### Screening crystals that contain vanadium for a target maximum zone-centre phonon frequency without LO shift

To find a crystal among 12 crystals that contain vanadium whose maximum zone-centre phonon frequency without LO shift equals 392.4 cm⁻¹ within 20.0 cm⁻¹, we calculated the maximum zone-centre phonon frequency without LO shift candidate by candidate using PET-OMat-S in UPET 0.3.1.

Earlier calculations provide the volume per atom for each candidate, and these values are collected in the following table.

```
candidate         structure  volume per atom (Å³)
VIr                  P4/mmm                  13.9
VSi2                 I4/mmm                  12.9
YVAl6                  I4mm                  17.2
VCoSi          half-Heusler                  13.3
VCo2MoAs4             P-6m2                  14.9
HfV2MoO8                 P2                  12.7
Li2V3MnO8               R3m                  10.8
ZrTi2VN4               P2/m                  10.1
YVO3       cubic perovskite                  11.8
TiVC2                P4/mmm                   9.6
HfV2            cubic Laves                  16.3
Ta4VC5                 R-3m                  10.8
```

Since earlier results for crystals that contain vanadium show that a lower maximum zone-centre phonon frequency without LO shift is mostly found where the volume per atom is larger, the search was directed accordingly. The first candidate, VCo2MoAs4, gives a maximum zone-centre phonon frequency without LO shift of 296.0 cm⁻¹. The value falls short of the target, and we therefore selected VIr, whose volume per atom of 13.9 Å³ is smaller. Its calculation gives 227.3 cm⁻¹. Contrary to the rule of thumb, the result for VIr moved away from the target, indicating that the volume per atom is not the sole factor, and the search continued with the remaining candidates. As the value lies below the target, the search continued with YVO3, which has a smaller volume per atom of 11.8 Å³ and gives 732.5 cm⁻¹. Going by a linear estimate through the last two results, the target lies at a volume per atom near 13.2 Å³. Among the remaining crystals, VCoSi is closest with 13.3 Å³, and it gives 356.5 cm⁻¹. A straight line through the last two results puts the target at a volume per atom of about 13.2 Å³. Of those left, VSi2 comes nearest (12.9 Å³), and it gives 392.2 cm⁻¹. Its value matches the target of 392.4 cm⁻¹ within the tolerance, so this is the crystal that was sought.